The task is to find, among 17 crystals that contain arsenic, a crystal with a minimum direct gap of 1.011 eV, within 0.100 eV. Candidates are calculated one at a time with HSE06+D3(BJ) in VASP 6.6.1. All structures were relaxed with PBE before these calculations. The candidates and their known mean atomic mass are as follows.

```
candidate,mean atomic mass (u)
Al2Ga2InAs5 (R3m),68.28
GaInAs2 (P3m1),83.60
Ga5As2P3 (R3m),59.14
In2BAs2P (I-4m2),70.21
Al4AsP3 (R3m),34.47
GaAs (wurtzite),72.32
Al6As3P2N (P31m),38.55
AlGa2As3 (P3m1),65.20
B4Sb2AsP (Pm),49.08
Al3Ga2As3P2 (Imm2),50.71
Al3SbAsP (P3m1),51.43
BAs (zinc blende),42.87
GaInAs2 (P-4m2),83.60
AlIn5As6 (P3m1),87.55
Ga2InAs3 (P6_3mc),79.84
AlInSbAs (Pmm2),84.62
Ga4AsP3 (P3m1),55.84
```

As a guide, earlier data on crystals that contain arsenic show that the minimum direct gap is mostly smaller for those whose mean atomic mass is higher.

Candidate 1 is Ga2InAs3, and the result is 0.389 eV.

Since the value falls short of the target, a crystal with a lower mean atomic mass is chosen next. This is In2BAs2P, at 70.21 u, which gives 0.510 eV.

With the result too low, the search turns to a lower mean atomic mass. Ga5As2P3, with 59.14 u, gives 1.715 eV.

A straight line through the last two results puts the target at a mean atomic mass of about 65.61 u. Of the remaining candidates, AlGa2As3 comes nearest (65.20 u) and gives 1.392 eV.

Since the value exceeds the target, a crystal with a higher mean atomic mass is chosen next. This is Al2Ga2InAs5, at 68.28 u, which gives 0.956 eV.

This matches the target within the tolerance, so this crystal is the one sought.